**Searching crystals of space group I-42m for a wanted band gap**

Here we search among 15 crystals of space group I-42m for one with a band gap of 3.9 eV, within 0.2 eV. Each candidate is calculated in turn with HSE06@PBE in GPAW. Before these calculations, the structures were relaxed with a different method, PBE. The mean atomic mass needs no new calculation. The values for all candidates are these:

```
candidate   mean atomic mass (u)
BaZrAl2S6                     47
Si7Sn                         39
NaLaZr2O6                     44
Zr3HfS8                       59
KNa2PS4                       31
Al4BiSb2As                    79
LuYAl2O6                      41
Be3HgO4                       36
Zr3HfO8                       48
GaHgSe2                      107
LaAl2BiO6                     50
Zr3HfSe8                      90
KLaSn2O6                      51
BaZrAl2O6                     38
Ga4As3P                       67
```

Earlier results for crystals of space group I-42m show that those with a higher mean atomic mass mostly have a smaller band gap, and we use this to guide the choice. Starting with Zr3HfSe8, we get 1.5 eV. That is too low, so next comes a crystal with a lower mean atomic mass: Zr3HfS8, whose mean atomic mass is 59 u. It gives 2.1 eV. The value is too low. Si7Sn has a lower mean atomic mass, namely 39 u, so it comes next, giving 1.0 eV. For Si7Sn the result moved the wrong way, against the rule of thumb, which shows that the mean atomic mass does not settle everything. The search continues. To bring the result up, we choose KNa2PS4, whose mean atomic mass is lower at 31 u. The calculation gives 3.8 eV. This crystal meets the target of 3.9 eV within the tolerance, which ends the search after four runs.